Among 14 crystals that contain scandium, we want one whose band gap is 1.23 eV, within 0.20 eV. The band gap is calculated for each candidate in turn, with r2SCAN in GPAW 26.7.0. We did not relax the structures in this step. That had already been done with PBEsol.

The table gives the mean atomic mass of each candidate, which is known in advance.

```
candidate              mean atomic mass (u)
LiScO2 (I4_1/amd)                      21.0
ScIn2N3 (P3m1)                         52.8
ScNbSiGeTe8 (Cm)                      104.9
ScGaO3 (R3m)                           32.5
ScNiSb (half-Heusler)                  75.1
Sc2GaN3 (P-3m1)                        33.6
ScIn3N4 (Pm-3m)                        55.7
YScS2 (P4/mmm)                         49.5
ScPt3 (Cu3Au type)                    157.5
ScGaCu2O4 (P-6m2)                      38.2
YScO3 (R3c)                            36.4
Y2ScAlO6 (P4/mmm)                      34.6
MgSc2Ga2CdO8 (Pm)                      35.3
Sc6InB2Sb (P4/mmm)                     52.8
```

Earlier work on crystals that contain scandium gives a useful rule of thumb: higher mean atomic mass, mostly smaller band gap. That is what steers the next pick.

Starting with YScO3, we get a band gap of 5.21 eV. Since the value is too high, we try ScNbSiGeTe8, which has a higher mean atomic mass of 104.9 u. Result: 0.00 eV. The straight line through the two most recent results hits the target at about 88.7 u in mean atomic mass. Nearest remaining is ScNiSb, at 75.1 u, giving 0.37 eV. The result is below target, so a lower mean atomic mass is called for. ScIn3N4 has 55.7 u and comes out at 0.66 eV. Since the value is too low, we try YScS2, which has a lower mean atomic mass of 49.5 u. Result: 0.00 eV. The result for YScS2 goes the opposite way from what the rule of thumb suggests. Clearly more than mean atomic mass is at play here. We keep going. We fell short, so the next pick has a lower mean atomic mass. That is ScGaCu2O4, with 38.2 u, giving 1.22 eV. So this is the one, and the search ends here.